For Sb (R-3m), the pressure is changed until the change in volume per atom comes to -9.1 %, within 0.5 %. Method: PBE. Program: SIESTA 5.4.2. Runs are available only at 2, 4, 6 and 8 GPa.

The first run is at 6 GPa. It gives -11.9 %. The result is too low. One point does not give a direction. So the next run is at 8 GPa, giving -14.4 %.

A straight line through the last two runs reaches the target at about 3.8 GPa. The nearest setting available is 4 GPa. It gives -9.0 %. -9.0 % at 4 GPa is close enough to -9.1 %. The search ends after three runs.